# Adjustment of biaxial strain in the (001) plane to reach a set minimum direct gap for BaTi2PbO6 (Pmm2)

The question was at which biaxial strain in the (001) plane the minimum direct gap of BaTi2PbO6 (Pmm2) would be 1.938 eV, with a tolerance of 0.030 eV. It was answered by runs with PBEsol in VASP 6.6.1. The available settings were limited to -3, -1.5, 0, +1.5 and +3 %, and no runs were made at other values.

The search began at 0 %, where the calculation gave 2.134 eV. Because the value was too high and the direction of change was not yet known, +3 % was tried next, with a result of 1.935 eV. With this value inside the tolerance, the search was complete after two runs.